# Tuning the minimum direct gap of SnO2 (single layer) by strain along the line at right angles to a shortest lattice vector under uniaxial stress

We looked for the strain along the line at right angles to a shortest lattice vector under uniaxial stress at which SnO2 (single layer) has a minimum direct gap of 3.861 eV, to within 0.020 eV, using rSCAN in VASP. All calculations started from structures that had been relaxed with PBEsol. Calculations could be set up at -1, 0, +1 and +2 % and at no other settings.

A first run was made at 0 % and gave 3.982 eV.

Too high. With only one point the direction was unclear, so we ran a second calculation at +1 %, which gave 3.904 eV.

Following a straight line through the last two points, the target should be reached near +1.6 %. We used +2 %, the nearest available setting, and obtained 3.824 eV.

We found no setting that hit 3.861 eV within the tolerance. The neighbouring settings +1 % and +2 % fell on either side of it, and the closer result came from +2 %, at 3.824 eV. A straight line through both results crossed the target near +1.5 %.